For ZnSe (zinc blende), the share of Zn replaced by Be is sought at which the Debye temperature equals 308 K within a tolerance of 9 K. The calculations are done with PBEsol in Quantum ESPRESSO 7.5. The settings for which runs can be made are limited to 0, 25, 50, 75 and 100 %. Values between or beyond these cannot be calculated.

The first run, at 100 %, gives 453 K.

The first run, at the extreme setting, gave a value that was too high, which leaves only one direction open. The run at 50 % comes next and yields 343 K.

A straight line through the last two runs reaches the target at about 34 %. The nearest available setting is 25 %, which gives 305 K.

The result agrees with the target of 308 K within the tolerance, so the search is complete after three runs.